To find which of 10 crystals that contain tellurium has a bulk modulus of 45 GPa, within 1 GPa, we run MACE-MPA-0 calculations in MACE on one candidate at a time. We start from the mean nearest-neighbour distance values of the candidates, which come from earlier calculations:

```
candidate    structure  mean nearest-neighbour distance (Å)
LiInTe2            R3m                                 2.75
CdSiTeC           P3m1                                 2.12
Ca2AlAgTe4       I-42m                                 2.80
Mg3TeSe2        Cmc2_1                                 2.64
Hf2TeSO2          P2_1                                 2.28
Zn2CdTe2S           Cm                                 2.52
Sc3CuTe2S3       P-62m                                 2.42
Al4GeSb2Te       I-42m                                 2.57
Zn3HgTe2Se2         Pm                                 2.58
GaAuTe2            R3m                                 2.69
```

Among crystals that contain tellurium, a larger mean nearest-neighbour distance mostly goes with a lower bulk modulus, according to earlier results. This helps us choose.

Starting with Mg3TeSe2, we get a bulk modulus of 43 GPa. That is too low, so the next crystal should have a smaller mean nearest-neighbour distance: Zn3HgTe2Se2, with 2.58 Å. It gives 45 GPa. This is the crystal we were looking for.